The goal is an effective electron mass of 0.321 mₑ, within 0.010 mₑ, among 10 crystals that contain gallium. We calculate candidates one by one with GLLB-SC in GPAW. A relaxation with r2SCAN provides the crystal structures for these calculations. For each candidate, we already know the minimum direct gap from previous calculations. The table collects these values.

```json
[
  {"candidate": "Ga3AlAs4 (P3m1)", "minimum direct gap (eV)": 1.202},
  {"candidate": "ZnGa2S4 (I-4)", "minimum direct gap (eV)": 3.992},
  {"candidate": "GaInSeS (Pmn2_1)", "minimum direct gap (eV)": 2.628},
  {"candidate": "MgGa2O4 (Imma)", "minimum direct gap (eV)": 5.115},
  {"candidate": "GaH3NF3 (Aem2)", "minimum direct gap (eV)": 9.082},
  {"candidate": "CaGa2Se4 (I-4)", "minimum direct gap (eV)": 3.868},
  {"candidate": "Ga2InP3 (P3m1)", "minimum direct gap (eV)": 1.812},
  {"candidate": "GaAlP2 (R3m)", "minimum direct gap (eV)": 2.999},
  {"candidate": "Ga2PbTe4 (Cccm)", "minimum direct gap (eV)": 1.502},
  {"candidate": "GaAgTe2 (I-42d)", "minimum direct gap (eV)": 0.805}
]
```

Among crystals that contain gallium, a larger minimum direct gap mostly goes with a larger effective electron mass, according to earlier results. This guides which candidate we try. The first candidate is ZnGa2S4, and its effective electron mass comes out as 0.252 mₑ. Since the value is too low, we try MgGa2O4, which has a larger minimum direct gap (5.115 eV). It gives 0.319 mₑ. This crystal matches the target of 0.321 mₑ, and the search ends.